This section looks for a crystal among 14 films that contain antimony whose ionisation energy is 4.713 eV, within 0.080 eV. Candidates are calculated one after another with rSCAN in VASP. These calculations start from structures that had already been relaxed with r2SCAN.

For each candidate, the band gap is already known from earlier calculations:

| candidate | crystal structure | film | band gap (eV) |
|---|---|---|---|
| InSb(110) | zinc blende | 13.8 Å | 0.8 |
| Al4GaSb2As3(11-20) | R3m | 8.3 Å | 1.2 |
| InAlSb2(11-20) | P3m1 | 4.5 Å | 1.7 |
| GaSb(110) | zinc blende | 13.0 Å | 0.6 |
| Al2GaSb2As(010) | Imm2 | 6.4 Å | 0.4 |
| BSbO4(100) | I-4 | 4.8 Å | 3.9 |
| Al3Sb2As(010) | Imm2 | 6.4 Å | 0.4 |
| KSb2(010) | C2/m | 8.4 Å | 0.4 |
| AlIn2Sb3(100) | I-4m2 | 9.1 Å | 1.0 |
| Al2GaInSb4(010) | Cm | 11.0 Å | 0.8 |
| Al2Ga3Sb4As(100) | Imm2 | 8.6 Å | 0.7 |
| CaMg2Sb2(10-11) | P-3m1 | 14.2 Å | 1.2 |
| NaSbO3(11-20) | R-3 | 10.7 Å | 2.7 |
| In3SbP2(010) | Imm2 | 12.9 Å | 0.7 |

Within films that contain antimony, earlier results point to a higher ionisation energy for those with a larger band gap, in most cases. This serves as a guide in the search.

1. The search begins with InAlSb2(11-20), which gives 5.455 eV.
2. The result exceeds the target. Moving to a smaller band gap, the next candidate is Al2GaInSb4(010) (0.8 eV), which gives 4.961 eV.
3. With the result too high, GaSb(110) follows, having a smaller band gap of 0.6 eV. It gives 4.731 eV.

With this result, the search has found its crystal.